The task is to find, among 12 crystals of three elements, a crystal whose effective electron mass is 0.301 mₑ within 0.020 mₑ. I run BLYP in VASP for one candidate after another.

Earlier calculations give the band gap for each candidate, as listed here.

| candidate | structure | band gap (eV) |
|---|---|---|
| GeSiC2 | R3m | 1.738 |
| HfGeO4 | Cmmm | 1.361 |
| MgCN2 | R-3m | 3.804 |
| SnPbO3 | cubic perovskite | 0.633 |
| Al3InO6 | R3 | 3.444 |
| ZrSiC2 | R3m | 1.091 |
| Al4SbAs3 | P-43m | 0.804 |
| Zr3Hf3N8 | R-3m | 0.854 |
| Al3BiO6 | R3 | 2.835 |
| Zr3Si3N8 | R-3m | 1.163 |
| ScAlO3 | Cc | 4.143 |
| TiSiC2 | R3m | 1.328 |

Earlier results for crystals of three elements show that those with a larger band gap mostly have a larger effective electron mass. I use this to choose the next candidate. The first candidate is Al3InO6, and its effective electron mass comes out as 0.357 mₑ. This is too high, so I take a crystal with a smaller band gap next: Al3BiO6, whose band gap is 2.835 eV. It gives 0.669 mₑ. With Al3BiO6 I am further from the target than before, against the rule of thumb. Band gap is not all that matters here, and I keep searching. I need a lower value, so I go to a crystal with a smaller band gap. For Zr3Hf3N8, with 0.854 eV, I get 0.293 mₑ. That fits 0.301 mₑ within the tolerance, and the search ends after three runs.